**Target band gap of AlInB2N4 (Pm) and the corresponding biaxial strain in the (010) plane**

The aim is to establish, by PBE calculations in GPAW, the biaxial strain in the (010) plane at which the band gap of AlInB2N4 (Pm) equals 0.31 eV to within 0.04 eV. The settings that can be calculated are 0, +1, +2 and +3 %. Values in between cannot be run.

A first calculation at 0 % yields 0.82 eV.

Because the first setting was at the edge of the range and its value was too high, the remaining settings all lie in one direction. +1 % follows and returns 0.60 eV.

A straight line through the last two runs suggests +2.3 %. The nearest setting that can be used is +2 %, giving 0.39 eV.

Still short of the target, though moving towards it. At +3 %, further on, the result is 0.17 eV.

The bracketing settings +2 % and +3 % are neighbours, and neither brings the result within tolerance of the target, which is 0.31 eV. Of the two, +2 % is closer, at 0.39 eV. A linear fit between them meets the target at approximately +2.4 %.